## Target band gap within a set of crystals that contain indium

We look for a crystal among 9 crystals that contain indium with a band gap of 1.15 eV, to within 0.02 eV. Each run covers one candidate, with HSE06+D3(BJ)-ATM in the unnamed code. The crystal structures were relaxed beforehand with PBE+D3(BJ).

The mean atomic mass of each candidate is already known:

| candidate | mean atomic mass (u) |
|---|---|
| GaIn3S4 (Pm) | 67.8 |
| GaIn3Se3S (Pm) | 85.4 |
| GaIn3Se2S2 (Pm) | 79.5 |
| In2SeS (P-3m1) | 85.2 |
| ZnIn2S4 (P6_3mc) | 60.5 |
| InSe (P6_3/mmc) | 96.9 |
| GaIn3SeS3 (Pm) | 73.7 |
| InSe (R3m) | 96.9 |
| GaIn3Se4 (Pm) | 91.3 |

The choice is guided by earlier results for crystals that contain indium: there, a higher mean atomic mass mostly means a smaller band gap. We start with In2SeS. Its band gap comes out as 1.34 eV. Since the value is too high, we pick InSe (P6_3/mmc), whose mean atomic mass is higher at 96.9 u. The result is 1.15 eV. With the target, 1.15 eV, met, this is the crystal sought. The search ends after two runs.